Selecting from crystals that contain sulfur by Debye temperature

PET-MAD-S 1.6 calculations in UPET, one candidate at a time, are used to find which of 9 crystals that contain sulfur reaches a Debye temperature of 277.21 K within 10.00 K. The table gives the known mean atomic mass of every candidate.

```
candidate          mean atomic mass (u)
Ni2SO (P4/mmm)                       41
La2TaNbS8 (C2)                       67
MgHg5Se3S3 (P3m1)                   113
CaBeS4 (P2_1/c)                      30
Cd2Hg5S7 (R3m)                      104
Al2S3 (R-3c)                         30
Sb4Te4SeS (Pm)                      111
Zr3PtS8 (R-3m)                       60
GaS (rock salt)                      51
```

Guided by earlier results, in which crystals that contain sulfur with a higher mean atomic mass mostly show a lower Debye temperature, the search proceeds accordingly. First, Ni2SO is calculated: 439.00 K. This is too high, so a crystal with a higher mean atomic mass follows: La2TaNbS8 (67 u), giving 279.93 K. This is the crystal sought, found after two runs.